Problem: 13 crystals that contain titanium are candidates for a density of states near the Fermi level of 0.43 states/eV per atom, within 0.02 states/eV per atom. We calculate them one by one with LDA in Quantum ESPRESSO.

Start from mean nearest-neighbour distance, known for each candidate from earlier calculations.

| candidate | structure | mean nearest-neighbour distance (Å) |
|---|---|---|
| TiNiRuSi2 | I-4m2 | 2.38 |
| La2ScTiO6 | P4/mmm | 2.11 |
| Ti2Nb2VN5 | R3m | 2.09 |
| TiN | rock salt | 2.09 |
| TiAl2 | Cmmm | 2.68 |
| TiCu | CsCl type | 2.60 |
| Zr2HfTiN4 | Pmm2 | 2.19 |
| TiSi | Pnma | 2.45 |
| TiTaC2 | P4/mmm | 2.17 |
| TiTaAl2 | Pmmm | 2.76 |
| TiTc | CsCl type | 2.63 |
| TiNbSe | P4/nmm | 2.62 |
| TiInAu2 | Heusler | 2.81 |

Use the trend found earlier for crystals that contain titanium: a larger mean nearest-neighbour distance mostly means a higher density of states near the Fermi level.

1. The first candidate is TiInAu2, with a density of states near the Fermi level of 0.59 states/eV per atom.
2. This is too high, so a crystal with a smaller mean nearest-neighbour distance comes next: TiAl2, with a mean nearest-neighbour distance of 2.68 Å. It gives 0.43 states/eV per atom.

Its value matches 0.43 states/eV per atom within the tolerance, so this is the crystal looked for.